The question is which of 9 crystals of space group Pm has a minimum optical phonon frequency of 30.1 cm⁻¹, within 4.0 cm⁻¹. The minimum optical phonon frequency is calculated with r2SCAN in the unnamed code, one candidate at a time.

For each candidate, the mean nearest-neighbour distance is known from earlier calculations and appears in the following table.

```json
[
  {"candidate": "HfSi7C8", "mean nearest-neighbour distance (Å)": 1.89},
  {"candidate": "Ga7BN8", "mean nearest-neighbour distance (Å)": 1.83},
  {"candidate": "Mg4ClF7", "mean nearest-neighbour distance (Å)": 2.03},
  {"candidate": "Ba4ClF7", "mean nearest-neighbour distance (Å)": 2.62},
  {"candidate": "YAl2GaN4", "mean nearest-neighbour distance (Å)": 1.93},
  {"candidate": "Si7GeC8", "mean nearest-neighbour distance (Å)": 1.89},
  {"candidate": "Ga2AsP", "mean nearest-neighbour distance (Å)": 2.39},
  {"candidate": "AlInSbAs", "mean nearest-neighbour distance (Å)": 2.58},
  {"candidate": "Zn3HgS4", "mean nearest-neighbour distance (Å)": 2.36}
]
```

For crystals of space group Pm, earlier results link a larger mean nearest-neighbour distance with a lower minimum optical phonon frequency in most cases, which indicates where to look next.

For HfSi7C8, the first candidate, the result is 97.8 cm⁻¹. The next candidate, Zn3HgS4, has a larger mean nearest-neighbour distance of 2.36 Å, chosen because the last result was too high. Its result is 31.0 cm⁻¹. This is the crystal sought, and the search ends.